Screening elemental crystals for a target Fermi velocity

We screen 11 elemental crystals for a Fermi velocity of 3.35 ×10⁵ m/s, within 0.50 ×10⁵ m/s, calculating one candidate after another with r2SCAN+rVV10 in VASP.

Earlier calculations give the volume per atom of each candidate, listed below.

```
candidate,structure,volume per atom (Å³)
Yb,hcp,39.17
Br,Immm,29.15
Ni,hcp,10.45
Ge,R-3m,22.87
Ni,I4/mmm,10.54
V,bcc,13.21
Au,hcp,17.39
Cr,fcc,11.46
Ir,bcc,14.83
Au,I4/mmm,17.53
Pb,fcc,30.53
```

For elemental crystals, earlier results show volumes per atom and Fermi velocities rising together in most cases, and the choice of candidates follows this.

The first candidate is Pb, with a Fermi velocity of 14.80 ×10⁵ m/s. To lower the result, Ni (hcp) is chosen for its smaller volume per atom of 10.45 Å³. It gives 2.55 ×10⁵ m/s. By a straight line through the two latest results, the target lies near a volume per atom of 11.76 Å³. Cr, at 11.46 Å³, is nearest and gives 3.35 ×10⁵ m/s. The result meets the target of 3.35 ×10⁵ m/s within tolerance, and the search ends with this crystal after three runs.